For ZrS3 (P2_1/m), the biaxial strain in the (001) plane is sought at which the band gap equals 1.113 eV to within 0.007 eV. The runs were made in VASP with LDA. Before the values were calculated, the structures were relaxed with r2SCAN+D3(BJ). Calculations can be carried out only at the following settings: -2, -1, 0, +1 and +2 %.

A first run was made at +1 %, giving 1.091 eV. This value is too low, and from a single run the direction of the correction cannot be told, so a second run was made at 0 %. It gave 0.961 eV. The next run was made on the other side, at +2 %, because the last step had gone the wrong way. It gave 1.109 eV. The value is accepted, since it falls within the tolerance of the target. The search ends after three runs.